Among 14 crystals of three elements, a crystal with a formation energy of -2.994 eV/atom, within 0.070 eV/atom, was sought. Candidates were calculated one after another with PBE in CP2K 2026.2. The candidates and their known values of mean atomic mass were as follows.

```
candidate  structure  mean atomic mass (u)
Nb3V2N5         R-3m                  45.1
ZnGeP2         I-42d                  50.0
LaY3P4        I4/mmm                  66.2
AuSbTe2          R3m                 143.5
Ca3SiO5          R3m                  25.4
Al3As2P           Cc                  43.6
TiWN2          P-3m1                  64.9
LuBi2N3         Immm                 105.8
Al3RhN         Pm-3m                  39.6
SnCO4           C2/m                  32.5
Y2MgSb2       P4/mbm                  89.1
MgZn5S6         Pmm2                  45.3
NaAgSn      P6_3/mmc                  83.2
Al2NiPt       Pmn2_1                  76.9
```

Since earlier results for crystals of three elements had mostly paired a higher mean atomic mass with a higher formation energy, this relation was used to pick the next candidate.

The first candidate, MgZn5S6, gave a formation energy of -0.926 eV/atom. Since the value was above the target, the search moved to a lower mean atomic mass with Ca3SiO5, at 25.4 u, which gave -2.987 eV/atom. This was the crystal that had been looked for, and the search ended.